The task is to identify, among 15 arsenic-doped crystals, one with a change in volume per atom of 1.848 % within 0.300 %. Calculations with PBE in the unnamed code are carried out for one candidate at a time.

The table below records the distance to the site's neighbours of the candidates, taken from earlier calculations.

```
candidate	crystal structure	defect	mean distance to neighbours (Å)
La2O3	P-3m1	As-doped, cell of 30 atoms	2.857
K5Te3	I4/m	As-doped, cell of 32 atoms	3.794
NiSi2	fluorite	As-doped, cell of 24 atoms	2.428
TiSiC2	Cm	As-doped, cell of 40 atoms	2.329
AuGe2SbTe5	P3m1	As-doped, cell of 36 atoms	2.793
SiGe6	R-3m	As-doped, cell of 42 atoms	2.515
ScZnSi	P-6m2	As-doped, cell of 36 atoms	2.387
Ni3Pd2Pt3Si4	Pm	As-doped, cell of 24 atoms	2.498
ScGa2InSe6	P-3m1	As-doped, cell of 30 atoms	2.471
Cd2TeSe	R3m	As-doped, cell of 28 atoms	2.614
ScGa2N3	P6_3mc	As-doped, cell of 48 atoms	2.399
GaInSbP	P3m1	As-doped, +2% biaxial strain in the (0001) plane, cell of 36 atoms	2.670
SiGe	Iba2	As-doped, cell of 32 atoms	2.498
LaNi2SiSn	I4mm	As-doped, cell of 25 atoms	2.445
Zr2Hf2Si4Se3S	I4mm	As-doped, cell of 48 atoms	2.716
```

The choice among the candidates draws on earlier results for arsenic-doped crystals, in which those with a larger distance to the site's neighbours mostly have a smaller change in volume per atom.

The search started from As-doped LaNi2SiSn, for which the calculated change in volume per atom is 0.495 %.

Since the value falls short of the target, the next candidate was chosen with a smaller distance to the site's neighbours. This is As-doped TiSiC2, at 2.329 Å, and the result was 3.274 %.

The last two results, taken on a straight line, point to a distance to the site's neighbours of approximately 2.389 Å. This is best matched among the remaining crystals by As-doped ScZnSi, with 2.387 Å. The result was 5.959 %.

For As-doped ScZnSi, the rule of thumb did not hold: the result moved away from the target. Evidently more than the distance to the site's neighbours is involved, and the search proceeds. Because the result is too high, a candidate with a larger distance to the site's neighbours followed, namely As-doped NiSi2 with 2.428 Å. The calculated value is 1.857 %.

This identifies the crystal sought, and no further candidates need to be examined.